Exercise: at which thickness of a film with (10-10) faces does the electron affinity of CdS (wurtzite) reach 4.521 eV, within 0.020 eV? Calculations with r2SCAN in the unnamed plane-wave code answer this. The geometries come from an earlier relaxation with another method, PBE. We may compute the crystal at 7.3, 10.9, 14.5 and 18.1 Å and at no other setting.

The first run, at 7.3 Å, gives 4.218 eV.

Since the first run sat at the end of the range and came out too low, the search can move in one direction only. Step: 10.9 Å, giving 4.374 eV.

Still short of the target in the right direction, we move further to 14.5 Å. It yields 4.470 eV.

The last step pointed the right way but stopped short. At 18.1 Å, further on, the result is 4.535 eV.

This matches 4.521 eV within the tolerance, which ends the search.